This search covers 11 crystals that contain indium. The target density is 5.490 g/cm³, with a tolerance of 0.080 g/cm³. One candidate at a time is calculated with PBEsol, using VASP. We know the mean atomic mass of each candidate in advance. The table shows these values.

```
candidate     structure  mean atomic mass (u)
Ga2In2SbAs3         R3m                  89.5
GaIn2Sb2N          P3m1                  92.8
In2CdSe2S2           C2                  80.6
Mg3In        Cu3Au type                  46.9
Al4GaInN6          P3m1                  31.4
Ga2InCu          P4/mmm                  79.5
Ga2InAsP2          P3m1                  65.2
In4SbP3             R3m                  84.2
InAgTeSe     I2_12_12_1                 107.3
InBH4S            F-43m                  23.1
LiV2InO6         P4/mmm                  32.0
```

Within crystals that contain indium, crystals with a higher mean atomic mass mostly show a higher density. This comes from earlier results. It guides which candidate we try.

The first crystal tried is Al4GaInN6. The result is 4.571 g/cm³.

This is below the target. A higher mean atomic mass should help. Mg3In has a mean atomic mass of 46.9 u, and its result is 3.533 g/cm³.

The result for Mg3In moved away from the target. This goes against the rule of thumb. So the mean atomic mass is not all that counts. The search goes on. Since the result is too low, the next candidate has a higher mean atomic mass. It is GaIn2Sb2N, whose mean atomic mass is 92.8 u. The calculation gives 6.013 g/cm³.

The last two results define a straight line. That line reaches the target at a mean atomic mass of about 83.1 u. Of the candidates left, In4SbP3 is nearest (84.2 u). It yields 5.074 g/cm³.

A straight line through the last two results puts the target at a mean atomic mass of about 88.0 u. Among the remaining candidates, Ga2In2SbAs3 comes nearest, at 89.5 u. It gives 5.516 g/cm³.

The value meets the target of 5.490 g/cm³. The search ends with this crystal.